# Finding a crystal among crystals that contain chlorine that has the wanted band gap

This entry follows a search through 10 crystals that contain chlorine for a band gap of 8.14 eV, within 0.30 eV. Each candidate is calculated in turn with G0W0@PBE, using ABINIT 10.8.3. The structures used here come from an earlier relaxation with PBE.

Here is the mean atomic mass of every candidate, known beforehand:

<table>
<tr><th>candidate</th><th>mean atomic mass (u)</th></tr>
<tr><td>CsCl (CsCl type)</td><td>84.18</td></tr>
<tr><td>BaClF (P4/nmm)</td><td>63.93</td></tr>
<tr><td>La2AsClF2 (P4mm)</td><td>71.03</td></tr>
<tr><td>Ag2BrCl (P4/mmm)</td><td>82.77</td></tr>
<tr><td>SrCl2 (fluorite)</td><td>52.84</td></tr>
<tr><td>CsSnI2Cl (Pmmm)</td><td>108.17</td></tr>
<tr><td>CsPbBr2Cl (P4/mmm)</td><td>107.07</td></tr>
<tr><td>KClO3 (R3m)</td><td>24.51</td></tr>
<tr><td>LiCl (wurtzite)</td><td>21.20</td></tr>
<tr><td>NaCl (rock salt)</td><td>29.22</td></tr>
</table>

Since earlier results for crystals that contain chlorine show a higher mean atomic mass mostly going with a smaller band gap, the search follows that pattern when choosing candidates. First up is La2AsClF2. Its band gap comes out at 0.83 eV. The result is below the target, so the next candidate should have a lower mean atomic mass. LiCl, with 21.20 u, comes out at 8.83 eV. From the last two results, a straight line suggests a mean atomic mass of roughly 25.50 u. We try KClO3 (24.51 u), the nearest remaining, and get 8.51 eV. Too high. We move to a higher mean atomic mass and try NaCl (29.22 u), which gives 7.98 eV. That matches the target of 8.14 eV, so the search ends here.